For Ti2CN (P3m1), the strain along [0001] under uniaxial stress is sought at which the volume per atom equals 9.628 Å³, with a tolerance of 0.010 Å³. The values are obtained from calculations with GFN1-xTB in tblite 0.8.0. Calculations can be performed only at the following settings: -2.4, -1.2, 0, +1.2 and +2.4 %.

At +1.2 %, the first run produces a value of 9.582 Å³.

It is known that stretching a crystal usually gives it more volume. As the value at this stage is too low, the search proceeds to +2.4 %, which gives 9.634 Å³. The target is thereby reached within the tolerance, and the search closes after two runs.